## A crystal with the wanted density of states near the Fermi level, picked from crystals that contain molybdenum

Task: among 9 crystals that contain molybdenum, find one with a density of states near the Fermi level of 0.57 states/eV per atom to within 0.01 states/eV per atom. Candidates are calculated one after another with PBE in CP2K. Before these calculations, all structures had been relaxed with rVV10. The candidates with their known mean atomic mass:

```
candidate   structure  mean atomic mass (u)
Ti2MoSe2S4       P3m1                 53.10
NbMoSe3S         P3m1                 76.30
ReMoTe4         P-6m2                132.09
ReMoS4          P-6m2                 68.40
ReMoTe3S         P3m1                116.17
VMoS4            C2/m                 45.86
TaMoTe3S         P3m1                115.29
ReMoSe3S         P3m1                 91.86
ReMoSe4         P-6m2                 99.67
```

Among crystals that contain molybdenum, a higher mean atomic mass mostly goes with a higher density of states near the Fermi level in earlier results. We use that to guide the choice.

1. First candidate: ReMoS4, with a density of states near the Fermi level of 0.50 states/eV per atom.
2. That falls short. Trying a higher mean atomic mass with ReMoSe3S (91.86 u) gives 0.57 states/eV per atom.

That matches 0.57 states/eV per atom within the tolerance, so this is our crystal.